From a set of 9 crystals of space group I-42m, a crystal with a formation energy of -1.824 eV/atom, within 0.070 eV/atom, is to be found. For this, WC calculations in SIESTA 5.4.2 are carried out on one candidate after another.

For each candidate, the volume per atom has already been calculated. The values are as follows.

```
candidate   volume per atom (Å³)
Cu2HgGeS4                  19.81
Cu2HgSnS4                  21.24
Zn3BeO4                    10.33
Cu2HgSiTe4                 28.01
Cu2HgSiSe4                 22.27
LiScRu2O6                  10.76
Li2HgSiSe4                 23.56
Au2HgSiTe4                 31.12
In2HgTe4                   34.41
```

Among crystals of space group I-42m, earlier results indicate that a larger volume per atom mostly goes with a higher formation energy. The search uses this as a guide.

For Au2HgSiTe4, the first candidate, the result is 0.081 eV/atom.

Since the value exceeds the target, the next candidate should have a smaller volume per atom. The calculation for Zn3BeO4, whose volume per atom is 10.33 Å³, gives -1.844 eV/atom.

This crystal is therefore the one sought, and the search ends here.